Using the unnamed code with r2SCAN, we looked for the uniaxial strain along z at which PbSe (rock salt) attains a pressure of -1.12 GPa, accepting results within 0.05 GPa. Runs are available at +0.5, +1, +1.5, +2, +2.5 and +3 % and at no other settings.

A first run at +2 % returns -0.93 GPa.

The value so far is too high. Since stretching a crystal lowers the pressure in it, the next run moved to +3 %, which gave -1.32 GPa.

A straight line through the last two runs reaches the target at about +2.49 %. The nearest available setting is +2.5 %, which gives -1.13 GPa.

This is within the tolerance of the target value, so the search ends here after three runs.